**A crystal with a chosen density from among crystals that contain molybdenum**

This search covers 13 crystals that contain molybdenum and targets a density of 9.39 g/cm³ within 0.20 g/cm³. The density is calculated for each candidate in turn, with MACE-MPA-0 in MACE. The table below gives the known mean atomic mass of every candidate.

```
candidate   structure  mean atomic mass (u)
TiNbMo2N4          Cm                  48.6
TiMo3N4      P6_3/mmc                  49.0
NbNiMo2       Heusler                  85.9
Nb2MoCN2       I4/mmm                  53.6
AlMo3            R-3m                  78.7
Fe2CoMo3B3       Amm2                  54.5
Al3Mo          I4/mmm                  44.2
TiVMoN3          P3m1                  39.5
TaNbMo2          P2/m                 116.4
ZrVMoSi6           P2                  45.2
Zr3NbMo2N6         Cm                  53.5
V2WMoO8            P1                  42.5
Cr5Mo3         P4/mmm                  68.5
```

In earlier results for crystals that contain molybdenum, candidates with a higher mean atomic mass were mostly those with a higher density. This informs which one we try next.

Starting with TiVMoN3, we obtain a density of 6.85 g/cm³. The result is below the target. Next is Cr5Mo3, with a higher mean atomic mass of 68.5 u, giving 8.51 g/cm³. The last two results point, on a straight line, to a mean atomic mass of about 83.9 u. The nearest remaining crystal is NbNiMo2, with 85.9 u, giving 9.48 g/cm³. The search ends here, since this crystal is the one that matches 9.39 g/cm³.